### The Debye temperature as a selection criterion for crystals of space group Cm

Which of 13 crystals of space group Cm has a Debye temperature of 219.86 K, within 10.00 K? The Debye temperature is calculated for one candidate at a time with PBEsol in the unnamed plane-wave code. The table gives the known mean atomic mass of all candidates.

\begin{tabular}{lr}
\hline
candidate & mean atomic mass (u) \\
\hline
Ga3BAs3N & 57.3 \\
Y2ScInN4 & 49.2 \\
Al2InAsP2 & 50.9 \\
Al2GaAsP2 & 43.4 \\
Mg2Cd3Te3Se2 & 92.7 \\
TaAg3Pt & 139.9 \\
AlIn2BP4 & 48.9 \\
AlGa3Bi2As2 & 100.5 \\
Mg3Be2CdTe6 & 80.7 \\
Si2Sn & 58.3 \\
Sc2NbSbO8 & 36.0 \\
Al2InSb2As & 81.2 \\
B4SbAsP2 & 37.7 \\
\hline
\end{tabular}

In earlier results for crystals of space group Cm, those with a higher mean atomic mass mostly had a lower Debye temperature. This trend is used to decide which candidate to try next.

1. Candidate 1 is Ga3BAs3N, giving 368.96 K.
2. The value is too high. We move to a higher mean atomic mass and take Al2InSb2As (81.2 u), which gives 265.56 K.
3. A linear estimate from the last two results places the target near a mean atomic mass of 91.8 u. The closest remaining candidate is Mg2Cd3Te3Se2, with 92.7 u, which yields 178.24 K.

The search is concluded at this step. Given the rule that guided it and the values obtained, the mean atomic mass sought lies between 81.2 u and 92.7 u. Among the candidates that have not been tried, there is none in this range. For comparison, the closest result was that of Mg2Cd3Te3Se2, at 178.24 K, after three runs in total.